# Finding a crystal with a set shear modulus among crystals that contain barium

In this section I try to find which of 11 crystals that contain barium has a shear modulus of 19.02 GPa to within 0.90 GPa, calculating the shear modulus of one candidate after another with PET-OMAD-S in UPET 0.3.1. Earlier calculations provide the mean nearest-neighbour distance of all the candidates, and these values are collected in the following table.

\begin{tabular}{lr}
\hline
candidate & mean nearest-neighbour distance (Å) \\
\hline
BaNaP (P-62m) & 3.10 \\
BaSrWMoO8 (I-4) & 1.93 \\
BaSrMo2O8 (I-4) & 1.92 \\
BaSrMg4Sb4 (C2/m) & 2.97 \\
BaGaCuP2 (I-4m2) & 2.60 \\
BaAlSi (P-6m2) & 2.83 \\
BaNbAg2Sb4 (P4mm) & 2.92 \\
BaTe (rock salt) & 3.47 \\
BaSrCa2Sn2 (Pmn2\_1) & 3.29 \\
Ba2ZnTeO6 (Fm-3m) & 2.19 \\
Ba2PI (R-3m) & 3.29 \\
\hline
\end{tabular}

Since earlier results for crystals that contain barium show that a larger mean nearest-neighbour distance generally comes with a lower shear modulus, this was used as a guide in the search.

1. The first calculation was done for BaSrWMoO8, and the result is 27.44 GPa.
2. The result is too high, which points to a larger mean nearest-neighbour distance. The next candidate is therefore Ba2ZnTeO6, with a mean nearest-neighbour distance of 2.19 Å, and it gives 62.94 GPa.
3. This does not fit the rule of thumb, since the result for Ba2ZnTeO6 is further from the target, which means that more than the mean nearest-neighbour distance is involved, and the search continues. Since the result is too high, I chose a crystal with a larger mean nearest-neighbour distance next, namely BaTe (3.47 Å), and it gives 15.68 GPa.
4. The result is too low, which points to a smaller mean nearest-neighbour distance. The next candidate is therefore BaSrCa2Sn2, with a mean nearest-neighbour distance of 3.29 Å, and it gives 17.66 GPa.
5. A linear estimate from the last two results places the target near a mean nearest-neighbour distance of 3.17 Å. Among the candidates left, BaNaP is closest at 3.10 Å, and its result is 18.60 GPa.

Since this result lies within the tolerance, this crystal is the one being looked for, and the search was complete after five runs.